Selecting by minimum direct gap among crystals of two elements

I sought, among 11 crystals of two elements, a crystal with a minimum direct gap of 4.189 eV within 0.100 eV. The minimum direct gap was computed with revPBE in ABINIT 10.8.3, one candidate at a time. I did not relax the structures with the method used for the properties but beforehand, with PBEsol. The candidates and their known mean atomic masses are as follows.

\begin{tabular}{lrr}
\hline
candidate & structure & mean atomic mass (u) \\
\hline
GaN & wurtzite & 41.87 \\
SnO2 & fluorite & 50.24 \\
TiO2 & Fd-3m & 26.62 \\
TlBr & rock salt & 142.14 \\
SnO2 & Fd-3m & 50.24 \\
B6O & R-3m & 11.55 \\
Si3N4 & P31c & 20.04 \\
AlN & wurtzite & 20.49 \\
ZrO2 & fluorite & 41.07 \\
SiO2 & rutile & 20.03 \\
GeC & wurtzite & 42.32 \\
\hline
\end{tabular}

For crystals of two elements, previous results indicate that the minimum direct gap is mostly smaller when the mean atomic mass is higher. This tells me which candidate to take next. The first candidate is TiO2, with a minimum direct gap of 3.406 eV. Too low. The next choice is therefore SiO2, with a lower mean atomic mass of 20.03 u. Its result is 5.439 eV. Too high. The next choice is therefore AlN, with a higher mean atomic mass of 20.49 u. Its result is 4.245 eV. The search is over: this is the crystal that meets the target of 4.189 eV.